Goal: a mean nearest-neighbour distance of 1.956 Å for InAlN2 (P3m1), within 0.001 Å, by choosing the strain along [0001] under uniaxial stress. Method: PET-MAD-S 1.6, run in UPET. Runs are available only at 0, +1, +2 and +3 %.

We begin at +3 %. The result is 1.968 Å.

So far the value is too high. We know that stretching a crystal usually moves its atoms apart. The search therefore moves to +1 %. The result is 1.956 Å.

The result is close enough to 1.956 Å. The search is complete after two runs.